# Matching a required ionisation energy within a set of films that contain tellurium

Target: an ionisation energy of 4.76 eV, within 0.03 eV, among 12 films that contain tellurium. Each candidate is calculated with PBEsol in VASP, one after the other. Values of the mean nearest-neighbour distance, known from earlier calculations, are available for every candidate:

```
candidate           crystal structure                     film  mean nearest-neighbour distance (Å)
Zn4CdTe2Se3(11-20)                R3m                    8.3 Å                                2.480
Cd4Te2SeS(010)                     Cm                    6.6 Å                                2.591
Bi2Sb2Te5Se(010)                   Cm                    6.4 Å                                2.858
CdHgTeSe(11-20)                   R3m                    6.7 Å                                2.650
InAuTe2(11-20)                   P3m1                    6.8 Å                                2.738
GeTe(11-20)                         –  10 Å, Ge at the surface                                2.722
Pb5Te2Se2S(11-20)                 R3m                    8.8 Å                                2.859
Zn2HgTe2Se(100)                  Imm2                    8.6 Å                                2.542
MgHgTeSe(11-20)                   R3m                    8.9 Å                                2.622
MgHgTe2(11-20)                    R3m                    9.2 Å                                2.756
AlInTe3(0001)                     R-3                   19.5 Å                                2.798
InTe(101)                      I4/mcm                    8.1 Å                                2.872
```

In films that contain tellurium, the ionisation energy is mostly lower when the mean nearest-neighbour distance is larger, as earlier results show. The search uses this trend to pick candidates. The first candidate is MgHgTeSe(11-20), with an ionisation energy of 5.51 eV. The result is too high, so the next candidate has a larger mean nearest-neighbour distance: InTe(101), with 2.872 Å. It gives 4.28 eV. From the last two results, a linear estimate puts the target at about 2.774 Å in mean nearest-neighbour distance. Among those left, MgHgTe2(11-20) is nearest at 2.756 Å, and its result is 5.38 eV. The linear estimate from the last two results is a mean nearest-neighbour distance of about 2.821 Å. The closest remaining candidate is AlInTe3(0001), with 2.798 Å. It gives 5.24 eV. The result lies above the target. Next is Pb5Te2Se2S(11-20), whose mean nearest-neighbour distance of 2.859 Å is larger, and the calculation gives 4.77 eV. With this value inside the tolerance, the crystal is the one sought, and the workflow finishes after five runs.